Using LDA in PySCF, I searched for the thickness of a film with (10-10) faces at which the electron affinity of CdTe (wurtzite) equals 3.911 eV, within a tolerance of 0.030 eV. All structures had first been relaxed with PBE, and the calculations were made on those. Only the settings 4, 8.1, 12.1 and 16.2 Å can be run, and no values in between.

The calculation at 12.1 Å, the first of the series, gave 4.357 eV. This value is too high. As one run does not show which way to go, I tried 4 Å next, which gave 3.900 eV. With this result the target is met within the tolerance, after two runs.